This section searches for the pressure that brings the c-axis phonon-limited resistivity at 300 K of In (I4/mmm) to 7.04 μΩ cm, to within 0.07 μΩ cm, using PBEsol calculations in the unnamed code. Calculations can be run only at the settings 0, 0.5, 1 and 1.5 GPa, so the answer has to be taken from among these values.

Starting at 0 GPa, the calculation gives 8.08 μΩ cm. The first run used a setting at one end of the available range, and its result was too high. Only settings on one side of it remain, so the next run uses 1 GPa, which gives 7.19 μΩ cm.

Moving on in the same direction, the next run at 1.5 GPa gives 6.83 μΩ cm. No setting reaches the target of 7.04 μΩ cm. The neighbouring settings 1 GPa and 1.5 GPa give results on either side of it, but neither lies within the tolerance. The closer of the two is 1 GPa, with 7.19 μΩ cm. A straight line between the two results crosses the target at about 1.21 GPa.